### Selecting from crystals with the rock-salt structure by minimum direct gap

The task is to find, among 11 crystals with the rock-salt structure, a crystal with a minimum direct gap of 3.651 eV, within 0.200 eV. Each candidate is calculated in turn with G0W0@PBE in VASP 6.6.1. The crystal structures were relaxed beforehand with PBEsol. The table below gives the known mean atomic mass of each candidate.

| candidate | mean atomic mass (u) |
|---|---|
| RbCl | 60 |
| CsF | 76 |
| RbF | 52 |
| LiBr | 43 |
| PbSe | 143 |
| LiF | 13 |
| TlBr | 142 |
| RbH | 43 |
| RbI | 106 |
| RbBr | 83 |
| KBr | 60 |

We let earlier results for crystals with the rock-salt structure guide the choice. In those, the ones with a higher mean atomic mass mostly have a smaller minimum direct gap. The first candidate is RbBr, with a minimum direct gap of 6.947 eV. We need to come down, so we try a higher mean atomic mass: TlBr at 142 u, which gives 3.087 eV. Too low. We move to RbI, whose mean atomic mass is lower at 106 u, and get 6.146 eV. This search ends without a hit. The guiding rule, together with the three runs made, suggests a mean atomic mass somewhere from 106 u to 142 u, yet every candidate left to try sits outside that range. The nearest value came from TlBr, at 3.087 eV.